The question here is which pressure gives WSnO5 (Pmn2_1) a lattice parameter c of 13.24 Å, within 0.02 Å. We calculate the lattice parameter c with SevenNet-l3i5, using SevenNet. We can only run the calculations at 0, 3, 6 and 9 GPa.

The search starts at 0 GPa, where the result is 13.59 Å. The current value is too high, and pressure usually shortens the lattice parameters. The next setting is therefore 6 GPa. It returns 13.36 Å. The last two runs suggest, by a straight line, that the target lies at about 9.1 GPa. We therefore run at 9 GPa, the closest available choice, and get 13.25 Å. The result falls within the tolerance, so no further run is needed.

The following table summarises each run of this search in the order it takes place.

\begin{tabular}{lr}
\hline
pressure (GPa) & c (Å) \\
\hline
0 & 13.59 \\
6 & 13.36 \\
9 & 13.25 \\
\hline
\end{tabular}